## Screening of crystals of three elements for a target transverse speed of sound

Which of 12 crystals of three elements has a transverse speed of sound of 3.6 km/s within 0.1 km/s? To answer this, the transverse speed of sound was calculated candidate by candidate using PBEsol in Quantum ESPRESSO.

The candidates and their volumes per atom, as obtained in earlier calculations, are as follows.

```
candidate  structure  volume per atom (Å³)
NbAlO4        P2_1/c                 9.411
Hf2TiN3       I4/mmm                10.818
Ti2CN         P4/mmm                 9.572
La2TeS        P4/mmm                28.876
NaSbN2          R-3m                12.627
LiIn2Pt      Heusler                17.199
Zn2SO          P-4m2                15.102
Li2CuSn        F-43m                14.969
Ca3GeSe4       Pm-3m                24.505
CsLiO           Cmcm                25.059
Na4Cl3F        Pm-3m                20.189
LaNbO4          C2/c                13.595
```

For crystals of three elements, earlier results indicate that the transverse speed of sound tends to be lower when the volume per atom is larger. This was used to select the next candidate.

First, Zn2SO was calculated. The result is 2.7 km/s. Since the value falls short of the target, Hf2TiN3 was taken next because of its smaller volume per atom of 10.818 Å³. The result is 3.9 km/s. Linear estimate: a volume per atom of about 11.889 Å³. Nearest remaining candidate: NaSbN2, with 12.627 Å³. Result: 3.6 km/s. The result matches the target of 3.6 km/s within the tolerance, so this is the crystal sought.